## Tuning the mean nearest-neighbour distance of MgB2 (P6/mmm) by strain along [0001] under uniaxial stress

The mean nearest-neighbour distance of MgB2 (P6/mmm) should reach 2.0267 Å within 0.0005 Å. The strain along [0001] under uniaxial stress is varied to find the point. Method: vdW-DF-cx, program: SIESTA. The choice is limited to -1.6, -0.8, 0, +0.8 and +1.6 %. Runs at other settings are not possible.

The first run is at 0 %. It gives 2.0289 Å.

The value so far is too high. It is known that stretching a crystal usually moves its atoms apart. So the next setting is −0.8 %. It gives 2.0264 Å.

This is close enough. The search is complete after two runs.